My goal was an electron mean free path at 300 K of 34.6 nm for TaN (P-62m), within 0.1 nm, by adjusting the pressure. I did the calculations in the unnamed plane-wave code at the PBEsol level. Runs are possible only at 0, 3, 6 and 9 GPa.

I began with 0 GPa, which gave 33.6 nm. The value from my first run was too low, and that run had used the last setting available in that direction. That left one side only, so I tried 6 GPa and got 35.5 nm.

Following a straight line through the last two results, I expected the target near 3.2 GPa. So I tried 3 GPa, the nearest setting, and got 34.6 nm. This meets the target of 34.6 nm within the tolerance, and I ended the search after three runs.